At which strain along [001] under uniaxial stress does the volume per atom of Ge3TeSeS (Cm) reach 25.11 Å³ within 0.02 Å³? Determined by calculations with PBE in Quantum ESPRESSO. Calculations can be run at 0, +0.8, +1.6 and +2.4 % and at no other settings.

First run at 0 % gives 24.98 Å³. It is known that stretching a crystal usually gives it more volume. With the value too low, this favours +0.8 %, which gives 25.10 Å³. That matches 25.11 Å³ within tolerance, and the search stops here, after two runs.